At which biaxial strain in the (001) plane does the mean nearest-neighbour distance of Ba4Zr3SnO12 (P4/mmm) reach 2.2215 Å, within 0.0020 Å? Calculations with PBEsol in the unnamed plane-wave code answer this. The available settings are limited to -2, -1, 0, +1 and +2 %.

The first run, at 0 %, gives 2.2472 Å.

So far the value was too high. The next setting, -2 %, lies on the side indicated by the fact that stretching a crystal usually moves its atoms apart. Its result was 2.2226 Å.

The target of 2.2215 Å is met within the tolerance, and the search is complete.